At which biaxial strain in the (001) plane does the mean nearest-neighbour distance of ZnS (zinc blende) reach 2.369 Å, within 0.001 Å? Calculations with PBE in GPAW can answer this. Runs were possible at a fixed set of settings only. These were -2, -1, 0, +1 and +2 %.

We start at 0 %. The result is 2.356 Å.

It is known that stretching a crystal usually moves its atoms apart. With the value too low, the search turns to +1 %. The result there is 2.362 Å.

Fitting a straight line to the last two runs gives about +2.2 %. So the next run is at +2 %. It gives 2.369 Å.

The value is within the tolerance. No further runs are needed.